Among 11 films that contain silver, I looked for one with a work function of 2.8 eV, give or take 0.1 eV. Each candidate was calculated separately with r2SCAN in VASP. For each candidate, the mean nearest-neighbour distance is already available from earlier calculations:

```json
[
  {"candidate": "ScAgGe(10-10)", "crystal structure": "P-62m", "film": "13.8 Å", "mean nearest-neighbour distance (Å)": 2.69},
  {"candidate": "CaAg(100)", "crystal structure": "Cmcm", "film": "8.2 Å", "mean nearest-neighbour distance (Å)": 2.95},
  {"candidate": "Ag2F(11-20)", "crystal structure": "CdI2 type", "film": "4.4 Å", "mean nearest-neighbour distance (Å)": 2.41},
  {"candidate": "AlAg3(100)", "crystal structure": "Pmmn", "film": "9.2 Å", "mean nearest-neighbour distance (Å)": 2.82},
  {"candidate": "AlCuAg2(010)", "crystal structure": "Cm", "film": "5.9 Å", "mean nearest-neighbour distance (Å)": 2.52},
  {"candidate": "Al3CuAg(11-20)", "crystal structure": "P3m1", "film": "6.3 Å", "mean nearest-neighbour distance (Å)": 2.53},
  {"candidate": "AgO(001)", "crystal structure": "P2_1/c", "film": "5.4 Å", "mean nearest-neighbour distance (Å)": 2.06},
  {"candidate": "NiCu2Ag(110)", "crystal structure": "P4mm", "film": "3.8 Å", "mean nearest-neighbour distance (Å)": 2.42},
  {"candidate": "Ag2PdSn(100)", "crystal structure": "Pmmn", "film": "7.0 Å", "mean nearest-neighbour distance (Å)": 2.79},
  {"candidate": "AlCuAg(100)", "crystal structure": "I4mm", "film": "6.3 Å", "mean nearest-neighbour distance (Å)": 2.54},
  {"candidate": "Zr5HfAgAu2(100)", "crystal structure": "Fmm2", "film": "9.2 Å", "mean nearest-neighbour distance (Å)": 2.88}
]
```

What helps here is that, in earlier results for films that contain silver, a larger mean nearest-neighbour distance has mostly come with a smaller work function. So the mean nearest-neighbour distance can guide which one to check.

1. The first calculation is for Al3CuAg(11-20). It gives 4.6 eV.
2. Since the result is above the target, I picked a crystal with a larger mean nearest-neighbour distance, CaAg(100) with 2.95 Å, and got 2.9 eV.

It's within the tolerance, so this is the one. Total: two runs.